InN (wurtzite): setting the volume per atom with the strain along [11-20] under uniaxial stress

We want to find the strain along [11-20] under uniaxial stress at which InN (wurtzite) has a volume per atom of 15.411 Å³, give or take 0.008 Å³. To find it, we run PBE0 calculations in VASP. The available settings are limited to -2.4, -1.6, -0.8 and 0 %.

At 0 %, the first calculation yields 15.465 Å³. Our current value is too high, and stretching a crystal usually gives it more volume. The search therefore moves to −1.6 %, which gives 15.360 Å³. A linear estimate from the last two runs points to about −0.82 %. The nearest setting we can use is −0.8 %, and it gives 15.416 Å³. The result falls within the tolerance, so the search is finished after three runs.

For reference, here are all of these runs again, in the order they were carried out.

| strain (%) | volume per atom (Å³) |
|---|---|
| 0 | 15.465 |
| −1.6 | 15.360 |
| −0.8 | 15.416 |